## Tuning the volume per atom of Al2CS (R3m) by biaxial strain in the (0001) plane

Al2CS (R3m): vary biaxial strain in the (0001) plane until the volume per atom is 15.13 Å³ (tolerance 0.04 Å³). Calculated with PBE using CP2K 2026.2. Runs are available only at -3, -2, -1 and 0 %.

The first calculation, at 0 %, gives 15.61 Å³. -1 % was chosen next because stretching a crystal usually gives it more volume and the value so far is too high. It gives 15.36 Å³. From a linear fit to the last two runs, target near -1.9 %. Closest setting -2 % gives 15.12 Å³. That meets the tolerance. No further runs needed.